Which of 14 crystals that contain copper has a minimum direct gap of 2.050 eV, within 0.090 eV? To find out, I calculated the minimum direct gap of the candidates one at a time with HSE03 in VASP. All structures had first been relaxed with PBEsol, and the calculations were made on those. Below is the mean atomic mass of every candidate, which did not need to be calculated:

| candidate | structure | mean atomic mass (u) |
|---|---|---|
| NaCu3S2 | C2/m | 46.3 |
| K2CuAsCl6 | Fm-3m | 42.9 |
| Cu4I3Cl | Cm | 83.8 |
| LaCuSeO | P4/nmm | 74.4 |
| AlInCu2O4 | P-3m1 | 41.6 |
| GaCuO2 | R-3m | 41.3 |
| NbCu3S4 | P-43m | 51.5 |
| InCuO2 | R-3m | 52.6 |
| Cu2ZnSnSe4 | I-42m | 78.4 |
| Cu2O | Pn-3m | 47.7 |
| GaCuO2 | P6_3/mmc | 41.3 |
| AlCuAsCl | R3m | 50.2 |
| AlInCu2O4 | P2/m | 41.6 |
| ScAlCu2O4 | P2/m | 32.9 |

Earlier results for crystals that contain copper show that those with a higher mean atomic mass mostly have a smaller minimum direct gap. I used this to guide the choice of candidates. The search began with ScAlCu2O4, which gave 3.247 eV. Since this exceeds the target, I turned to a crystal with a higher mean atomic mass, namely InCuO2 (52.6 u), and obtained 2.363 eV. The result being too high, the next candidate was LaCuSeO, which has a higher mean atomic mass (74.4 u). It gave 2.493 eV. With LaCuSeO the result moved the wrong way, contrary to expectation from the mean atomic mass. Other factors evidently play a part, and I carried on with the search. As the value was too high, I moved to Cu4I3Cl, whose mean atomic mass of 83.8 u is higher. It gave 2.095 eV. This crystal is therefore the one sought, found after four runs.